InN (wurtzite): finding the right share of In replaced by Al for a target volume per atom

This search looks for the share of In replaced by Al that brings the volume per atom of InN (wurtzite) to 10.761 Å³ (tolerance 0.300 Å³). Calculations use MACE-MPA-0 in MACE. The available settings are limited to 0, 16.7, 66.7, 83.3 and 100 %, and the answer must be sought among these.

The first run, at 66.7 %, gives 12.111 Å³. That is too high, and one run doesn't show which way to go, so we tried 0 % next. It gives 16.170 Å³.

The linear estimate says about 89 %. We ran the nearest available setting, 83.3 %, and got 11.409 Å³. From a straight line through the two latest results, the target should be near 95 %. At 100 %, the closest option, the result is 10.677 Å³. That is within the tolerance, so the search stops here after four runs.